Task: find the biaxial strain in the (111) plane at which the density of MgRh2O4 (spinel) reached 6.038 g/cm³, within 0.010 g/cm³. Calculations were run with MACE-MPA-0 in MACE 0.3.16. Settings available for the runs: -1, 0, +1 and +2 %. Nothing in between could be run.

A first calculation at 0 % gave 6.014 g/cm³.
So far the result was too low. It is known that stretching a crystal usually lowers its density. On that basis -1 % was chosen next. It gave 6.067 g/cm³.
Neither -1 % nor 0 % gave a result within the tolerance, although the target of 6.038 g/cm³ fell between them and no setting lay between the two. The nearest result was 6.014 g/cm³, from 0 %. Interpolating linearly between them gave an estimate of about -0.5 %.